For ZnHgS2 (Cm), we searched for the strain along [010] under uniaxial stress at which the band gap equals 0.657 eV to within 0.008 eV, using LDA as implemented in SIESTA 5.4.2. The setting can take only the values -3, -1.5, 0, +1.5 and +3 %, and no other values were available for the calculations.

At 0 %, the first calculation yields 0.591 eV. Because the value is too low and one run gives no direction, we made a second run at +1.5 %. This yields 0.633 eV.

The linear estimate based on the last two runs is about +2.4 %. At +3 %, the nearest setting available, the result is 0.672 eV. Settings +1.5 % and +3 % are adjacent, and their results enclose the target of 0.657 eV. Neither is close enough, however. The best available choice is +3 %, which gives 0.672 eV. Drawing a straight line between the two results, one would expect the target near +2.4 %.